**The mean nearest-neighbour distance of crystals of four elements and a search for a set value**

The task is to find which of 11 crystals of four elements has a mean nearest-neighbour distance of 1.69 Å, to within 0.03 Å. We work through the candidates one by one. The calculations use PBE in VASP. The following table lists the mean atomic mass of the candidates, which is already known.

| candidate | mean atomic mass (u) |
|---|---|
| FeCo2WP2 (Pmc2_1) | 70 |
| Al3In2B3N8 (Pm) | 28 |
| Nb3RuCN2 (I4mm) | 60 |
| ZrSi2GeO8 (I-4m2) | 29 |
| YScAlN3 (Pmmm) | 34 |
| ZrHfIr6B (P4mm) | 159 |
| HfCd4SnO8 (P2/m) | 62 |
| Sn4Pb2Se3S3 (Pm) | 102 |
| HfWMo2N4 (C2/m) | 76 |
| Si4GeSnN8 (R3m) | 30 |
| VPbSeO2 (P4/mmm) | 74 |

For crystals of four elements, earlier results show that the mean atomic mass and the mean nearest-neighbour distance mostly rise together. So a higher mean atomic mass points to a larger mean nearest-neighbour distance. I chose candidates with this in mind.

We start with HfCd4SnO8. The result is 2.15 Å.

That value is too high. We move to a lower mean atomic mass and take Al3In2B3N8, whose mean atomic mass is 28 u. The result is 1.71 Å.

That matches the target of 1.69 Å within the tolerance. The search ends with this crystal.